I wanted to find the shear strain between [001] and [110] at which Mg2Sn (antifluorite) has a mean nearest-neighbour distance of 2.946 Å, give or take 0.002 Å, and used PBE in GPAW 26.7.0 to get there. For this I'm restricted to runs at 0, +1.5, +3 and +4.5 %.

I started at +1.5 % and got 2.932 Å.

That is too low, and one run doesn't tell me which way to go, so I made a second run at 0 %. It gives 2.945 Å. That falls inside the tolerance, and the search took two runs in total.